# Search over thickness of a film with (11-20) faces for a target work function of ScNb (WC type)

This search looks for the thickness of a film with (11-20) faces that gives ScNb (WC type) a work function of 3.27 eV ± 0.01 eV. The runs are made with PBE in VASP. Runs are possible only at 4.6, 6.1, 7.7 and 9.2 Å.

At 6.1 Å, the first calculation gives 3.15 eV. This is too low. One run does not show which way to go, so a second run follows at 9.2 Å. It gives 3.10 eV. That moved away from the target. So the search turns to the other side, at 4.6 Å, which gives 3.27 eV. This meets the target of 3.27 eV. The search took three runs.